# Selecting crystals that contain iron by Debye temperature

Among 11 crystals that contain iron, one with a Debye temperature of 595 K within 10 K is sought. MACE-MPA-0 calculations in MACE treat one candidate at a time. The candidates and their mean atomic masses, known in advance:

\begin{tabular}{lr}
\hline
candidate & mean atomic mass (u) \\
\hline
FeW3 (Fm-3m) & 151.84 \\
AlFeO3 (R3c) & 26.16 \\
Mn2FeCo2 (I4/mmm) & 56.72 \\
SrHfFe2O6 (R3) & 47.38 \\
Fe3C2 (Pnma) & 38.31 \\
Fe2Pd (C2/c) & 72.70 \\
NaFeSn2O6 (C2/c) & 41.22 \\
Cr3Fe3Sn2 (P-6m2) & 70.12 \\
FeMoSi2 (P2\_1) & 51.99 \\
V2Ga2Fe3Co (R3m) & 58.47 \\
FeCu (P4/mmm) & 59.70 \\
\hline
\end{tabular}

Within crystals that contain iron, earlier data link a higher mean atomic mass with a lower Debye temperature in most cases. This guides the choice, and the rule is not applied beyond crystals that contain iron. First candidate: Fe2Pd, giving 293 K. Below target, so a lower mean atomic mass is needed. AlFeO3, at 26.16 u, gives 694 K. The last two results, joined by a straight line, point to a mean atomic mass of about 37.65 u. Of the remaining crystals, Fe3C2 (38.31 u) is nearest, with 600 K. This matches the target of 595 K within the tolerance, so the crystal is the one looked for.